**Finding a set estimated Vickers hardness among crystals of space group P-43m that contain carbon**

The question is which of 11 crystals of space group P-43m that contain carbon reaches an estimated Vickers hardness of 27.26 GPa, within 2.00 GPa. Each candidate is calculated in turn, with PBEsol in VASP. For each candidate, earlier calculations provide the bulk modulus. These values are listed below.

| candidate | bulk modulus (GPa) |
|---|---|
| SiSn3C4 | 153.80 |
| Si4GeC3 | 162.37 |
| Si4Ge3C | 99.83 |
| SiC7 | 348.88 |
| Sn5C3 | 89.69 |
| SiGe3C4 | 194.88 |
| Si3C5 | 249.59 |
| Si3SnC4 | 196.32 |
| GeC7 | 335.58 |
| SnC7 | 283.87 |
| Si5C3 | 165.19 |

Earlier results for crystals of space group P-43m that contain carbon show a trend. Those with a higher bulk modulus mostly have a higher estimated Vickers hardness. This guides the choice of candidates.

The first candidate, Si4Ge3C, gives 9.85 GPa.

Too low. So the next candidate has a higher bulk modulus. This is Si3SnC4, at 196.32 GPa. Result: 22.30 GPa.

A linear estimate places the target near a bulk modulus of 234.76 GPa. The next candidate is Si3C5 (249.59 GPa), the closest of those remaining, with a result of 33.06 GPa.

Result: no match found. The target was 27.26 GPa. The search rule and the completed runs place the expected bulk modulus between 196.32 GPa and 249.59 GPa. None of the remaining candidates falls in that interval. Closest value: 22.30 GPa, for Si3SnC4.